Finding the pressure at which MoSi7C8 (R3m) reaches a set volume per atom

Sought is the pressure that brings the volume per atom of MoSi7C8 (R3m) to 10.52 Å³, to within 0.01 Å³, as calculated with PBE in VASP. Runs can be done only at 0, 2, 4 and 6 GPa.

To begin, 4 GPa is tried, giving 10.61 Å³.

The value so far is too high. Since pressure lowers the volume per atom, the next setting is 6 GPa, which gives 10.52 Å³. Here the result meets the target of 10.52 Å³ within the tolerance, and the search is finished.